Calculations with PBE+D3(BJ), performed in GPAW, are used to determine the pressure at which the mean nearest-neighbour distance of ReMoS4 (P-3m1) equals 2.390 Å to within 0.001 Å. Within this study, a crystal can be evaluated at 0, 2, 4 and 6 GPa only.

The search begins at 4 GPa, where the result is 2.385 Å. The result up to this point is too low. Given that pressure usually brings the atoms closer together, the setting 0 GPa is examined next. It gives 2.395 Å.

The last two results, joined by a straight line, point to about 2.0 GPa. Calculation at the nearest available setting, 2 GPa, returns 2.390 Å. The target of 2.390 Å is thereby met within the tolerance, and the search stops here.